# Which share of N replaced by P gives AlN (wurtzite) the wanted maximum zone-centre vibration frequency

For AlN (wurtzite), the share of N replaced by P is varied until the maximum zone-centre vibration frequency comes within 10.00 cm⁻¹ of 424.95 cm⁻¹. All runs use PET-OMAD-S in UPET 0.3.1. Runs are available only at 0, 16.7, 66.7, 83.3 and 100 %.

First run: 623.60 cm⁻¹ at 66.7 %.

The value lies above the target. A second point is needed. At 100 %, the result is 431.85 cm⁻¹. The result meets the target within the tolerance. No further runs are needed.